**The maximum zone-centre phonon frequency without LO shift of crystals of space group P-3m1: locating a target value**

Exercise: which of 12 crystals of space group P-3m1 has a maximum zone-centre phonon frequency without LO shift of 569 cm⁻¹, within 30 cm⁻¹? The maximum zone-centre phonon frequency without LO shift is calculated with PBEsol in VASP, one candidate at a time. Start with what is known. Earlier calculations give the following mean nearest-neighbour distances for the candidates.

| candidate | mean nearest-neighbour distance (Å) |
|---|---|
| Cs2Al2Sb2O7 | 2.000 |
| In3Ir2 | 2.717 |
| Hf2GeO6 | 2.101 |
| CsMo2BiO8 | 1.928 |
| LiGaS2 | 2.492 |
| Lu2MgC2 | 2.434 |
| CoPdSn2 | 2.600 |
| VCrSe2 | 2.548 |
| Al2Co | 2.427 |
| ScIn2N3 | 2.284 |
| K2AgCl3 | 2.926 |
| Sr3SeS2 | 3.015 |

Earlier results for crystals of space group P-3m1 show that those with a larger mean nearest-neighbour distance mostly have a lower maximum zone-centre phonon frequency without LO shift. We use this to choose the next candidate.

1. We start with K2AgCl3. The result is 204 cm⁻¹.
2. We are too low. A crystal with a smaller mean nearest-neighbour distance should help. LiGaS2 has 2.492 Å and gives 370 cm⁻¹.
3. By a linear estimate, the target needs a mean nearest-neighbour distance of about 1.972 Å. The nearest crystal left is Cs2Al2Sb2O7, with 2.000 Å. Its value is 1002 cm⁻¹.
4. Fit a straight line to the last two results. The target then lies at a mean nearest-neighbour distance of roughly 2.337 Å. So we take ScIn2N3, whose mean nearest-neighbour distance is 2.284 Å. It gives 584 cm⁻¹.

This is the crystal sought. We found it after four runs.